The aim here is to identify, among 11 crystals that contain antimony, a crystal whose Young's modulus equals 102 GPa within 3 GPa. Candidates are calculated one after another with PBE in VASP. For each candidate, the mean nearest-neighbour distance has been determined in earlier calculations. These values are collected below.

```
candidate     structure  mean nearest-neighbour distance (Å)
Al3Ga2Sb3As2         Cm                               2.5643
NaMgSb           P4/nmm                               3.0102
LuY2Ni3Sb3         P3m1                               2.7196
Al4GaInSb6         P3m1                               2.7047
Ga2InSb3         P6_3mc                               2.7270
Al3InSb4           Pmm2                               2.7156
Ga3InSbP3           R3m                               2.4712
Ga4SbP3            Amm2                               2.4208
Al2GaInSb4        P-4m2                               2.7222
V6SnSb             Pm-3                               2.5109
AlGaSbP             R3m                               2.4687
```

Earlier results for crystals that contain antimony show that those with a larger mean nearest-neighbour distance mostly have a lower Young's modulus, and this guides the choice of candidates. The first candidate is Al3InSb4, for which the Young's modulus comes out as 66 GPa. Since the value falls short of the target, the next candidate should have a smaller mean nearest-neighbour distance. The choice falls on Al3Ga2Sb3As2 (2.5643 Å), which gives 80 GPa. To raise the result, the search moves to a smaller mean nearest-neighbour distance, selecting AlGaSbP (2.4687 Å). The value obtained is 92 GPa. Being too low, this value points to a crystal with a smaller mean nearest-neighbour distance. Ga4SbP3, with 2.4208 Å, is calculated next and gives 103 GPa. The search thus concludes with Ga4SbP3, whose value of 103 GPa meets the target.